We look for the biaxial strain in the (001) plane that brings the density of Zr2NbO6 (Immm) to 6.27 g/cm³ (tolerance 0.01 g/cm³), calculating with PBE in CP2K. Runs are only possible at the settings -2.4, -1.6, -0.8 and 0 %.

Starting at −1.6 %, the result is 6.37 g/cm³.

So far the result is too high. It is known that stretching a crystal usually lowers its density, so 0 % is the next setting to try. It gives 6.27 g/cm³. This meets the target of 6.27 g/cm³ within tolerance, and the search ends after two runs in total.